This protocol describes a search through 12 crystals of three elements for a Young's modulus of 59.4 GPa, within 8.0 GPa. The candidates are calculated one by one with VASP 6.6.1 at the LAK level. For each candidate, the volume per atom is known from previous calculations, as listed here.

```
candidate         structure  volume per atom (Å³)
GaAlP2                P-4m2                 20.89
Li2IBr               P4/mmm                 24.98
BeTeO4                  I-4                 14.88
SrZrO3     cubic perovskite                 14.56
Al4As3P               P-43m                 22.81
SnPbO3     cubic perovskite                 13.77
KPbCl3     cubic perovskite                 36.95
Zr3GeO8               P-43m                 11.14
TiGeO3     cubic perovskite                 11.87
Al3As2P               I-4m2                 22.57
YGaN2                 P-4m2                 15.06
Ca2TeSe              P4/mmm                 30.18
```

Among crystals of three elements, a larger volume per atom mostly goes with a lower Young's modulus, as earlier results show. We use this to choose which candidate to calculate.

We begin with GaAlP2. Result: 145.9 GPa. Too high. The next candidate should have a larger volume per atom, so we take Ca2TeSe, whose volume per atom is 30.18 Å³. Result: 79.0 GPa. That is too high, so a crystal with a larger volume per atom is next: KPbCl3, with a volume per atom of 36.95 Å³. It gives 21.1 GPa. The search ran for three runs and did not find the wanted crystal. Both the rule that steered it and the results so far call for a volume per atom between 30.18 Å³ and 36.95 Å³. The list of untried candidates contains no crystal with a volume per atom in that range. The closest result was that of Ca2TeSe, 79.0 GPa.